The question here is what biaxial strain in the (100) plane brings the density of Y2Si2O7 (C2/m) to 4.03 g/cm³, within 0.01 g/cm³. Runs with MACE-MPA-0+D3(BJ) in MACE are used to find it. Calculations exist at -1.6, -0.8, 0, +0.8 and +1.6 %. Settings in between were not run.

A first run is made at 0 %. It gives 3.95 g/cm³. Because stretching a crystal usually lowers its density, a value that is too low tells us which side to search next. The next setting is -1.6 %, with a result of 4.03 g/cm³. Since this falls within the tolerance, the search is complete.